Sought is the crystal among 15 films that contain tungsten with a surface energy of 3.3 J/m², within 0.1 J/m². The surface energy is calculated one candidate at a time with r2SCAN in the unnamed plane-wave code.

For each candidate, the mean nearest-neighbour distance from previous calculations is shown in the table below.

```json
[
  {"candidate": "WMoSi4(100)", "crystal structure": "Cmmm", "film": "11.4 Å", "mean nearest-neighbour distance (Å)": 2.54},
  {"candidate": "WN(11-20)", "crystal structure": "WC type", "film": "7.2 Å", "mean nearest-neighbour distance (Å)": 2.13},
  {"candidate": "RuWO4(100)", "crystal structure": "Cmmm", "film": "13.6 Å", "mean nearest-neighbour distance (Å)": 1.91},
  {"candidate": "Ta2WCN2(010)", "crystal structure": "Amm2", "film": "4.4 Å", "mean nearest-neighbour distance (Å)": 2.11},
  {"candidate": "YWO4(010)", "crystal structure": "Cmmm", "film": "3.4 Å", "mean nearest-neighbour distance (Å)": 2.03},
  {"candidate": "NbW2Mo3(100)", "crystal structure": "C2/m", "film": "9.5 Å", "mean nearest-neighbour distance (Å)": 2.65},
  {"candidate": "W2MoSi4Ge2(100)", "crystal structure": "Fmm2", "film": "9.2 Å", "mean nearest-neighbour distance (Å)": 2.54},
  {"candidate": "W2Si3Ge(010)", "crystal structure": "Amm2", "film": "4.6 Å", "mean nearest-neighbour distance (Å)": 2.53},
  {"candidate": "WMo(010)", "crystal structure": "Cmmm", "film": "6.7 Å", "mean nearest-neighbour distance (Å)": 2.68},
  {"candidate": "CuWO4(010)", "crystal structure": "P2/c", "film": "5.5 Å", "mean nearest-neighbour distance (Å)": 1.86},
  {"candidate": "NbWCN(11-20)", "crystal structure": "P3m1", "film": "7.3 Å", "mean nearest-neighbour distance (Å)": 2.11},
  {"candidate": "Ta3WMo2(010)", "crystal structure": "Amm2", "film": "9.6 Å", "mean nearest-neighbour distance (Å)": 2.61},
  {"candidate": "SrW2O6(010)", "crystal structure": "C2/m", "film": "8.8 Å", "mean nearest-neighbour distance (Å)": 1.92},
  {"candidate": "ScWO4(010)", "crystal structure": "Cmmm", "film": "6.9 Å", "mean nearest-neighbour distance (Å)": 1.97},
  {"candidate": "TiW2CN2(11-20)", "crystal structure": "P-6m2", "film": "4.3 Å", "mean nearest-neighbour distance (Å)": 2.04}
]
```

Earlier results for films that contain tungsten show that those with a larger mean nearest-neighbour distance mostly have a higher surface energy. This is used to guide the choice of candidates.

The search starts with RuWO4(100), for which 1.5 J/m² is obtained. Since the value is too low, W2Si3Ge(010) is calculated next for its larger mean nearest-neighbour distance of 2.53 Å. The result is 2.2 J/m². The result is too low. WMo(010), whose mean nearest-neighbour distance is larger at 2.68 Å, follows and gives 3.4 J/m². This crystal is therefore the one that was sought, and the search ends.